The question is at which strain along [11-20] under uniaxial stress the mean nearest-neighbour distance of Lu2S3 (R-3c) reaches 2.652 Å, within 0.001 Å. It is answered by calculations with SevenNet-0 in SevenNet 0.13.0. At settings other than -2, -1, 0, +1 and +2 %, no runs could be done.

A first run is made at -2 %. It gives 2.647 Å. The current result is too low, and stretching a crystal usually moves its atoms apart. This fixes the side on which the next setting is chosen. At 0 % the calculation gives 2.658 Å. A straight line fitted through the two latest points meets the target near -1.1 %. The closest setting available, -1 %, yields 2.652 Å. The result therefore agrees with the target of 2.652 Å within the tolerance, and no further run is needed.

For reference, the complete sequence of runs is given below.

```
strain (%)  mean nearest-neighbour distance (Å)
-2                                        2.647
0                                         2.658
-1                                        2.652
```